# Finding the share of Ge replaced by Si that gives VMoGe4 (Cmme) a chosen lattice parameter a

For VMoGe4 (Cmme), I searched for the share of Ge replaced by Si that gives a lattice parameter a of 4.492 Å within 0.010 Å, using calculations with BEEF-vdW in VASP. The settings available to me were 0, 25, 50, 87.5 and 100 %, and no others.

The first calculation was at 87.5 %, and the result was 4.516 Å. The value was above the target, but with only one run I did not know in which direction to change the setting. I therefore tried 50 % next and got 4.587 Å. I had moved in the wrong direction, so my next run was at 100 %, on the other side. The result was 4.491 Å. Because this result is within the tolerance of the target, I did not need any further runs. If I interpolate between the runs, exactly 4.492 Å would be reached at about 99.5 %.